# Tuning the volume per atom of CaTiO3 (cubic perovskite) by pressure

For CaTiO3 (cubic perovskite), I need the pressure that brings the volume per atom to 11.087 Å³, within 0.010 Å³. The runs use LDA in VASP. Runs are possible at 0, 1.5, 3 and 6 GPa only.

I start at 6 GPa. It gives 10.782 Å³.
The value so far is too low. Since pressure lowers the volume per atom, I moved to 3 GPa, which gave 10.926 Å³.
From a straight line through the last two runs: about -0.4 GPa. Next run at 0 GPa, the closest I can use. Result: 11.080 Å³.
That meets the target of 11.087 Å³, and I end the search.